## Finding the biaxial strain in the (0001) plane that gives Ga2TeSe (R3m) a chosen volume per atom

We want to know at which biaxial strain in the (0001) plane the volume per atom of Ga2TeSe (R3m) reaches 27.237 Å³, within 0.040 Å³. We answer this with PBE+D3(BJ) calculations in GPAW. Runs are available at -2.25, -1.5, -0.75 and 0 % and at no other settings.

The search opens with a run at −1.5 %, which gives 26.685 Å³.

The value obtained so far is too low. Since stretching a crystal usually gives it more volume, the next run uses 0 %, which gives 27.214 Å³. The result is close enough to the target of 27.237 Å³, and no further runs are needed.